**Tuning the mean nearest-neighbour distance of LaScO3 (P3m1) through the pressure**

Which pressure puts the mean nearest-neighbour distance of LaScO3 (P3m1) at 2.1927 Å, allowing 0.0010 Å either way? Runs with PBE in VASP provide the answer. Runs were possible at a fixed set of values, namely 0, 2, 4 and 8 GPa.

The search begins at 0 GPa, which gives 2.1974 Å.

The result is too high. Basic physics says that pressure usually brings the atoms closer together. This makes 2 GPa the sensible next setting. It returns 2.1930 Å. That is within the tolerance, so the search ends here.